This entry determines, by PBEsol calculations in VASP, the pressure at which YNi4B (P6/mmm) attains a density of 8.003 g/cm³ within 0.020 g/cm³. For this question I am restricted to runs at 0, 2.5, 5, 7.5 and 10 GPa.

I start at 0 GPa and obtain 7.731 g/cm³.

Because pressure raises the density, a value that is too low tells me which side to search. I choose 5 GPa and obtain 7.941 g/cm³.

On a straight line through the last two runs the target lies at about 6.5 GPa, so I go to 7.5 GPa, the nearest setting on offer. It gives 8.039 g/cm³.

The target of 8.003 g/cm³ lies between the results for 5 GPa and 7.5 GPa, which are neighbouring settings, but neither result is within the tolerance. The closest is 7.5 GPa, with 8.039 g/cm³. A straight line between the two results reaches the target at about 6.6 GPa.